A crystal is sought among 12 crystals that contain sulfur whose band gap lies within 0.070 eV of 1.330 eV. The candidates are calculated in turn with r2SCAN-L, run in VASP. The structures used here come from an earlier relaxation with HSE06+D3.

Known mean atomic masses of the candidates:

```
candidate       structure  mean atomic mass (u)
SiS2            CdI2 type                  30.7
ZrHf4S10             C2/m                  75.1
Sb6Te3Se4S2           P-1                  99.6
Bi4Sb2Te3Se4S2        P-1                 122.8
GeS2               P2_1/c                  45.6
CS2              P4_2/mnm                  25.4
H3C4S2NO              P-1                  13.2
GeSeS                  Pc                  61.2
Bi3Sb3Te3Se4S2         P1                 117.0
Bi6Te3Se4S2           P-1                 134.4
BiSb5Te3Se4S2          P1                 105.4
H2C7S6                P-1                  18.6
```

For crystals that contain sulfur, earlier results suggest that a higher mean atomic mass usually comes with a smaller band gap, so the choice follows that trend.

For SiS2, chosen first, the result is 1.655 eV. The last value is too high. Choosing a higher mean atomic mass leads to GeSeS, with a mean atomic mass of 61.2 u, which gives 1.940 eV. With GeSeS, the value went in the wrong direction. The mean atomic mass evidently does not decide the result on its own, and the search goes on. Since the value exceeds the target, we turn to a crystal with a higher mean atomic mass, Sb6Te3Se4S2 (99.6 u). Its result is 0.854 eV. A linear estimate places the target near a mean atomic mass of 82.8 u. The next candidate is ZrHf4S10 (75.1 u), the closest of those remaining, with a result of 1.327 eV. Since this value is within the tolerance of the target, the crystal is the one sought, found after four runs.